**Finding the biaxial strain in the (0001) plane that gives Cd4TeSe2S (P3m1) a target in-plane stress**

Task: find the biaxial strain in the (0001) plane at which the in-plane stress of Cd4TeSe2S (P3m1) reaches −1.5 GPa, within 0.2 GPa. Each run calculates the in-plane stress with Stillinger-Weber in LAMMPS 22 Jul 2025. Calculations can be run at -1.5, -0.75, +0.75 and +1.5 % and at no other settings.

A first run at +1.5 % yields 1.5 GPa.

It is known that more stretching needs more tensile stress. As the value so far is too high, +0.75 % is chosen next and yields 0.8 GPa.

A straight line through the last two runs reaches the target at about −1.71 %. The nearest available setting, −1.5 %, gives −1.6 GPa.

This is within the tolerance, so the search ends.